This section searches 15 crystals of three elements for one whose volume per atom equals 11.605 Å³, allowing a deviation of 0.800 Å³. Each candidate is calculated separately in SevenNet with SevenNet-0. Values of the mean atomic mass, available beforehand for every candidate, are collected in the table below.

```
candidate,structure,mean atomic mass (u)
GaBAs2,R3m,58
Zn4Se3S,P-43m,66
MgCdS2,R3m,50
Nb2CdSe6,P4_2/mnm,86
SnSeS,Pc,77
Rb2SnF6,P-3m1,45
BaCaO2,P-6m2,52
Hf3WO8,P-4m2,71
Al2SbP,F-43m,52
MgHgO2,R-3m,64
GaAl3N4,Cm,26
Sc2SnO5,Cmcm,36
YbMg2Bi2,P-3m1,128
Si3GeO8,Cmmm,24
KInPd,half-Heusler,87
```

In selecting candidates, use is made of the observation, based on earlier results for crystals of three elements, that a higher mean atomic mass is mostly associated with a larger volume per atom. For BaCaO2, the first crystal considered, the volume per atom comes out as 17.895 Å³. The result is above the target, which points to a crystal with a lower mean atomic mass. For GaAl3N4, with a mean atomic mass of 26 u, the value obtained is 10.886 Å³. The deviation from the target lies within the tolerance. This crystal is accordingly the one sought, found after two runs.